Calculations with AM05 in SIESTA 5.4.2 were made one candidate at a time to find which of 12 crystals that contain potassium had a maximum zone-centre phonon frequency without LO shift of 923.3 cm⁻¹, with a tolerance of 30.0 cm⁻¹.

For each candidate, the volume per atom was available from previous calculations, as the table shows.

```
candidate	structure	volume per atom (Å³)
KLaBrN	R3m	25.31
KCaZrBiO6	F-43m	14.34
K2TaSbO6	Fm-3m	12.83
K2SnO2	Immm	20.71
Rb3K3Cu2O2	P-4m2	31.58
KGeI2Br	P4/mmm	37.91
KMgP	P4/nmm	24.99
KF	rock salt	19.27
KHgAs	P6_3mc	32.91
KMgScN2	P-4m2	19.08
KCaZrTaO6	F-43m	13.24
KMgAs	P4/nmm	26.91
```

Earlier results for crystals that contain potassium had shown that those with a larger volume per atom mostly had a lower maximum zone-centre phonon frequency without LO shift, and this guided the choice.

Starting with KGeI2Br, the calculation gave 73.8 cm⁻¹. Since the result was too low, the search moved to KCaZrTaO6, a crystal with a smaller volume per atom of 13.24 Å³. Its value was 905.4 cm⁻¹. This result met the target of 923.3 cm⁻¹ within the tolerance, so the crystal sought had been identified after two runs.